# Finding the biaxial strain in the (001) plane that gives CdSe (zinc blende) the wanted mean nearest-neighbour distance

Here the target is a mean nearest-neighbour distance of 2.643 Å for CdSe (zinc blende), within 0.001 Å, and the quantity we vary is the biaxial strain in the (001) plane. Calculations are done with r2SCAN+rVV10 in VASP 6.6.1. Keep in mind that calculations are available only at -1, 0, +1 and +2 %, so the answer has to be one of these settings.

Starting at +2 %, we find 2.657 Å. So far the result is too high. Recall that stretching a crystal usually moves its atoms apart. Following that, we try +1 % next and obtain 2.652 Å. Drawing a straight line through the last two results, we expect the target at about -0.8 %. The nearest setting we can use is -1 %, and it gives 2.644 Å. The target is met within the tolerance, and the search is complete.